At which biaxial strain in the (11-20) plane would the Fermi velocity of NbN (NiAs type) come to 4.383 ×10⁵ m/s, within 0.010 ×10⁵ m/s? This was determined by mBEEF calculations in VASP. Runs were possible only at the following settings: -0.5, 0, +0.5 and +1 %.

A first calculation was made at 0 %. The result was 4.574 ×10⁵ m/s. The value was above the target. Since one run gave no direction, a second run followed at +0.5 %, giving 4.468 ×10⁵ m/s. Following a straight line through the last two points, the target was expected at about +0.90 %. The next run, at +1 %, gave 4.384 ×10⁵ m/s. The result lay close enough to the target of 4.383 ×10⁵ m/s, so the search stopped here.